Question: which pressure gives TiAl (P4/mmm) a lattice parameter c of 3.947 Å, within 0.009 Å? It is answered by runs with PBEsol in the unnamed code. Results can be obtained for 0, 5, 10, 15 and 20 GPa, and for no other settings.

Starting at 20 GPa, the result is 3.869 Å. Known from physics: pressure usually shortens the lattice parameters. With the current value too low, the search moves to 15 GPa and obtains 3.904 Å. Next comes 10 GPa, the available setting nearest to 8.9 GPa, where a straight line through the last two runs reaches the target. It gives 3.944 Å. That result is close enough to the target of 3.947 Å, and the search stops after three runs.